This section describes a search among 12 crystals that contain strontium for a minimum direct gap of 2.37 eV, within a tolerance of 0.05 eV. Each candidate was calculated in turn with LDA+U as implemented in VASP 6.6.1. All structures were taken from an earlier relaxation with PBEsol. The mean atomic mass of every candidate is known in advance and is listed below.

\begin{tabular}{lrr}
\hline
candidate & structure & mean atomic mass (u) \\
\hline
Sr2MgMoO6 & Fm-3m & 39.1 \\
Sr2HfTiO6 & I4/m & 49.8 \\
SrHfTiSnO6 & Pmm2 & 52.9 \\
BaSrHf2O6 & Fm-3m & 67.8 \\
Sr3TeO6 & R-3 & 48.6 \\
BaSrZr2O6 & Fm-3m & 50.3 \\
Sr2ZnMoO6 & Fm-3m & 43.3 \\
SrHfTiPbO6 & Pmm2 & 61.7 \\
Sr2TiO4 & I4/mmm & 41.0 \\
SrMoTeO6 & P312 & 45.2 \\
SrCaHfTiO6 & Pmm2 & 45.0 \\
BaSrHfTiO6 & Pmm2 & 54.7 \\
\hline
\end{tabular}

For crystals that contain strontium, earlier results indicate that the minimum direct gap is mostly larger where the mean atomic mass is higher. The choice of candidates follows this trend.

A first calculation for SrHfTiPbO6 gives 3.12 eV. Since the result is too high, we moved to a lower mean atomic mass and calculated Sr2HfTiO6 (49.8 u), obtaining 3.01 eV. This is above the target, so we turned to Sr2TiO4, whose mean atomic mass of 41.0 u is lower. Its result is 2.68 eV. This is too high, so the next candidate should have a lower mean atomic mass. We chose Sr2MgMoO6, with a mean atomic mass of 39.1 u, which gives 2.39 eV. That matches the target of 2.37 eV, so this is the crystal sought, found after four runs.